So, for Mn2NiAuSb2 (R3m), we're looking for the biaxial strain in the (0001) plane where the mean nearest-neighbour distance comes out at 2.5963 Å, within 0.0007 Å. Each run is a PBE calculation in VASP. The runs available to us cover -1, -0.5, 0, +0.5 and +1 %, and nothing in between.

Starting with 0 %, the result is 2.5925 Å.

Here is the reasoning. The value is too low, and stretching a crystal usually moves its atoms apart. Following that, we pick +0.5 % and get 2.5960 Å.

So we are within the tolerance of the target and can stop here.